The question is which of 9 crystals that contain selenium has a band gap of 2.07 eV, to within 0.08 eV. The band gap is calculated for one candidate at a time with HSE06 in VASP 6.6.1. The geometries used here come from an earlier relaxation with r2SCAN.

Each candidate's mean atomic mass is already on hand and is given in the table below.

\begin{tabular}{lr}
\hline
candidate & mean atomic mass (u) \\
\hline
Hg4TeSe2S (P4/mmm) & 140.0 \\
NiWSe4 (P2/c) & 93.1 \\
TeSe3 (R-3c) & 91.1 \\
TlCd2AgSe4 (I-42m) & 106.6 \\
Sc2GeTe3Se (Imm2) & 89.2 \\
GaInSe2 (I222) & 85.6 \\
Zn3HgSeS3 (R3m) & 71.5 \\
MgZn5Se6 (Pmm2) & 68.8 \\
Sn2Sb2Se5 (Cm) & 97.3 \\
\hline
\end{tabular}

For crystals that contain selenium, earlier data show a smaller band gap mostly accompanying a higher mean atomic mass. That trend informs which candidate comes next.

The first candidate is Sc2GeTe3Se, and its band gap comes out as 0.78 eV.

Below target, hence a candidate with a lower mean atomic mass: MgZn5Se6, with 68.8 u, giving 2.58 eV.

By a linear estimate the target sits at a mean atomic mass of about 74.6 u, so the next candidate is Zn3HgSeS3, with 71.5 u, the nearest of those left. Result: 2.09 eV.

This crystal meets the target of 2.07 eV, so no further candidates need checking.